We look among 12 crystals that contain sulfur for a band gap of 2.036 eV, within 0.090 eV. The band gap is computed for a single candidate at a time, using HISS+SOC in the unnamed plane-wave code. Before these calculations, the structures had been relaxed with r2SCAN+D3(BJ).

One property is known from the start: the mean atomic mass. The table lists it for every candidate.

```
candidate        mean atomic mass (u)
C4S3Br4 (P-1)                   42.17
HfSnS4 (P-3m1)                  70.91
GeS2 (P4_2/nmc)                 45.58
SO2 (Aea2)                      21.35
SiGeS4 (I4_1/a)                 38.16
WMo3Se6S2 (Cm)                  84.14
SiS2 (P4_2/nmc)                 30.74
Si3GeS8 (I-42m)                 34.45
SiGe3S8 (I-42m)                 41.87
ZrS3 (P2_1/m)                   46.85
C4S3Cl4 (P-1)                   26.00
C4S3F4 (P-1)                    20.02
```

The choice follows a trend seen in earlier results for crystals that contain sulfur. In these crystals, the band gap mostly falls as the mean atomic mass rises. A higher mean atomic mass usually means a smaller band gap.

1. First up is SiGeS4, with a band gap of 2.743 eV.
2. The result is above the target. We turn to a crystal with a higher mean atomic mass: ZrS3, at 46.85 u. Its result is 2.390 eV.
3. Too high. HfSnS4 has a higher mean atomic mass, namely 70.91 u, so it comes next. It gives 2.269 eV.
4. To bring the value down, we need a higher mean atomic mass. WMo3Se6S2 has 84.14 u and gives 1.375 eV.

So the search comes up empty. The wanted mean atomic mass should sit between 70.91 u and 84.14 u. That follows from the results so far and from the rule that guided the search. But none of the remaining candidates lies in that range. The closest was HfSnS4, with 2.269 eV.